To find which of 11 crystals of the Cu3Au type reaches a maximum zone-centre phonon frequency without LO shift of 167 cm⁻¹ within 4 cm⁻¹, candidates are calculated in turn with PBEsol in GPAW 26.7.0.

Each candidate's mean atomic mass, which is already available, is given in the table below.

| candidate | mean atomic mass (u) |
|---|---|
| Ti3Au | 85.14 |
| Cu3Au | 96.90 |
| FeAu3 | 161.69 |
| LuPd3 | 123.56 |
| TiPt3 | 158.28 |
| Al3Rh | 45.96 |
| Ir3W | 190.12 |
| BaIn3 | 120.45 |
| Ir3Pb | 195.96 |
| Cu3Pt | 96.43 |
| Zr3Ag | 95.39 |

In earlier results for crystals of the Cu3Au type, candidates with a higher mean atomic mass have mostly had a lower maximum zone-centre phonon frequency without LO shift. This is used here to narrow the choice.

The first calculation, for Cu3Pt, yields a maximum zone-centre phonon frequency without LO shift of 239 cm⁻¹. The result lies above the target, so the next choice is TiPt3, with a higher mean atomic mass of 158.28 u. This gives 179 cm⁻¹. A straight line through the last two results puts the target at a mean atomic mass of about 170.65 u. Of the crystals left, FeAu3 comes nearest (161.69 u), and it gives 166 cm⁻¹. This crystal meets the requirement, and the search is complete after three runs.